Which of the crystals of space group P3m1 has the target Fermi velocity?

Using PBE in Elk 10.4.9, we go through 11 crystals of space group P3m1 one by one, looking for a Fermi velocity of 3.765 ×10⁵ m/s within 0.200 ×10⁵ m/s. The crystal structures used here had been relaxed beforehand with PBEsol. The following table gives the known mean atomic mass of each candidate.

| candidate | mean atomic mass (u) |
|---|---|
| TiMoC | 52 |
| AlNiRu | 62 |
| NbWCN | 76 |
| NiRhRu2 | 91 |
| VMoC | 53 |
| NbMoCN | 54 |
| GaCuSO | 45 |
| ZnInNiBi | 112 |
| InAu | 156 |
| TiWN | 82 |
| TaNbSi | 101 |

Past results for crystals of space group P3m1 point the way: a higher mean atomic mass has mostly come with a higher Fermi velocity, and the choice follows from that.

To start, we calculate TiWN and get 5.420 ×10⁵ m/s. The result is too high, so the next mean atomic mass should be lower. VMoC has 53 u. It gives 4.696 ×10⁵ m/s. Being too high, this points towards a lower mean atomic mass. The candidate GaCuSO, with a mean atomic mass of 45 u, gives 3.787 ×10⁵ m/s. That matches the target of 3.765 ×10⁵ m/s, and the search ends after three runs.